Search of crystals that contain carbon by Debye temperature

We look for a crystal with a Debye temperature of 527.75 K, allowing 10.00 K. There are 12 candidates, all crystals that contain carbon. The calculations use PET-MAD-S 1.6 in UPET, one candidate at a time. We already have the mean nearest-neighbour distance of each candidate from earlier calculations. They are listed below.

```
candidate,mean nearest-neighbour distance (Å)
WSi3C4 (P3m1),1.8938
Zr3Hf3C4N2 (P321),2.3077
HfTi2CN2 (P3m1),2.1635
TaSi4C5 (R3m),1.9087
Nb2VCN2 (C2),2.1713
HfTi2CN2 (Imm2),2.1496
ZrNb3C4 (Pmmm),2.2501
SiC3N4 (Pm),1.4934
Hf5NbC6 (C2/m),2.2867
WC (rock salt),2.1787
Hf3Nb2C5 (I4/mmm),2.2598
TaWC (P3m1),2.1439
```

The rule for crystals that contain carbon is simple. A larger mean nearest-neighbour distance mostly comes with a lower Debye temperature. So mean nearest-neighbour distance guides the search. We begin with Hf5NbC6 and get 543.74 K. Above the target. The next candidate, Zr3Hf3C4N2, has a larger mean nearest-neighbour distance of 2.3077 Å. It gives 533.78 K. This is the crystal we were looking for.